### Control of the density of ThAlRh (P-62m) by the share of Al replaced by Ga

Which share of Al replaced by Ga gives ThAlRh (P-62m) a density of 9.8 g/cm³, within 0.1 g/cm³? Runs with r2SCAN in VASP 6.6.1 settle the question. Calculations are available only at the following settings: 0, 33.3, 66.7 and 100 %.

The run at 33.3 % comes first and gives 10.2 g/cm³. The result lies above the target, and one run cannot show which way to move. The run at 100 % gives 11.0 g/cm³. The value moved away from the target, so the next setting is 0 %, on the opposite side. It yields 9.8 g/cm³. The value falls inside the tolerance around the target, 9.8 g/cm³, and the search ends.